At which biaxial strain in the (001) plane does the in-plane stress of Si5Sn2Pb (Cmm2) come to −2.46 GPa, within 0.20 GPa? Calculations with r2SCAN, carried out in VASP, are used to answer this. Calculations can be carried out only at the following settings: -2, -1, +1 and +2 %.

Starting at +2 %, the calculation gives 2.14 GPa.

With the value too high, the choice of the next setting follows from physics: more stretching needs more tensile stress. The run at +1 % gives 1.11 GPa.

Taking the last two runs and assuming a straight line, the target is expected near −2.5 %. The nearest possible setting is −2 %, and it gives −2.46 GPa.

This result is acceptable within the tolerance, which ends the search.